Finding a crystal with a given shear modulus among crystals that contain strontium

This search runs through 11 crystals that contain strontium, one calculation at a time, until one has a shear modulus of 14 GPa, within 3 GPa. All calculations use rigid-ion Morse in LAMMPS.

Earlier calculations already provide the volume per atom of each candidate, as listed below.

```
candidate,structure,volume per atom (Å³)
BaSr2Ge3O9,P4/mmm,11.5
Sr3Ca2O5,C2/m,15.6
SrCaGe2O6,P4/mmm,10.9
BaSrZrTiO6,P4_2/mmc,13.4
SrMgO2,P4/mmm,14.0
Sr3ZrTi2O9,P4/mmm,12.9
Sr3ZnO4,Pm-3m,15.6
Sr2TiO4,I4/mmm,13.8
SrO,P6_3/mmc,21.0
Sr3CaAl6O13,R3m,15.7
Sr2TiSnO6,Fm-3m,12.7
```

Among crystals that contain strontium, a larger volume per atom has mostly gone together with a lower shear modulus in earlier results, and the search makes use of this.

For Sr3ZrTi2O9, tried first, the shear modulus is 101 GPa. The result is above the target. Turning to a crystal with a larger volume per atom, we pick SrO (21.0 Å³) and get 14 GPa. The value now falls within the accepted range around the target, so this is the crystal the search was after.